### Which biaxial strain in the (001) plane gives LiCr2InF8 (I422) the strain normal to the plane I wanted

Here the goal is a strain normal to the plane of 1.20 % for LiCr2InF8 (I422), to within 0.10 %, by adjusting the biaxial strain in the (001) plane. I did the calculations with PBE in VASP 6.6.1. I can only run the calculations at -2.4, -1.2, +1.2 and +2.4 %, so the answer has to come from one of those settings.

I started at +2.4 % and got −1.16 %. At this point the value is too low. Since a crystal that is stretched in a plane usually gets thinner across it, I moved to +1.2 %, which gave −0.59 %. From a linear estimate on the last two runs, the target should be at about −2.6 %. I went with −2.4 %, the nearest option, and it gives 1.24 %. This is close enough to 1.20 %, so no further runs were needed.